Selection from crystals of two elements for a given effective hole mass

Looking among 12 crystals of two elements for an effective hole mass of 1.770 mₑ within 0.070 mₑ. Effective hole mass is calculated for one candidate at a time, with r2SCAN in VASP. The band gap of each candidate is known from earlier calculations.

| candidate | band gap (eV) |
|---|---|
| GaN (zinc blende) | 2.12 |
| B2Se3 (P3_121) | 2.01 |
| CO2 (C2/c) | 7.69 |
| WSe3 (P4/ncc) | 0.69 |
| Al2Se3 (R3) | 1.58 |
| Si7Ge (P-4m2) | 0.73 |
| Si5Sn3 (P-43m) | 0.70 |
| Si15Ge (Amm2) | 0.76 |
| Rb3Sb (Fm-3m) | 1.04 |
| Si9Sn (I-4) | 0.78 |
| HgF2 (fluorite) | 1.44 |
| Si9Ge (I-4) | 0.77 |

The choice is guided by earlier results for crystals of two elements: where the band gap is larger, the effective hole mass is mostly larger. The first candidate, Si9Ge, gives 0.211 mₑ. That is too low, so the next candidate has a larger band gap: GaN, with 2.12 eV. It gives 0.377 mₑ. The result is too low, so CO2 follows, its band gap larger at 7.69 eV. Result 1.816 mₑ. This is the crystal sought, found after three runs.